The task is to set the biaxial strain in the (001) plane so that the volume per atom of GeC (zinc blende) is 12.58 Å³, give or take 0.03 Å³. We use GFN1-xTB calculations in tblite. Only the following settings are possible for the runs: -2, -1, 0, +1 and +2 %.

We start at -1 %. The result is 12.27 Å³. The value so far is too low. We know that stretching a crystal usually gives it more volume. So the next run used +1 %. It gave 12.57 Å³. This result is within the tolerance. The search took two runs in total.